## Dependence of the mean nearest-neighbour distance of ZrCS (C2/m) on biaxial strain in the (001) plane

Aim: to find the biaxial strain in the (001) plane at which the mean nearest-neighbour distance of ZrCS (C2/m) reaches 1.9129 Å, within 0.0007 Å. Method: PBE calculations in CP2K 2026.2. The protocol allows calculations at -2, -1, 0, +1 and +2 % and at no intermediate or further settings.

At 0 % the first result is 1.9197 Å. At this stage the result is too high, and stretching a crystal usually moves its atoms apart. Setting -2 % is therefore run next. It gives 1.9130 Å. With this result inside the tolerance, the search is concluded.